We seek the biaxial strain in the (001) plane at which Si5Ge3 (Amm2) has a maximum zone-centre phonon frequency without LO shift of 445.0 cm⁻¹, within 2.0 cm⁻¹. The answer comes from PBEsol calculations in VASP. We can compute results at 0, +1.5, +3 and +4.5 %, and at no other setting.

We start at 0 %. The result is 478.2 cm⁻¹. The search started from an extreme setting. That run gave a value that was too high. All remaining settings therefore lie on one side. The next choice was +3 %, which gave 455.6 cm⁻¹.

Drawing a straight line through the last two results gives about +4.4 %. The run at +4.5 %, the nearest setting, yields 443.7 cm⁻¹. The value falls within the tolerance. The search took three runs in all.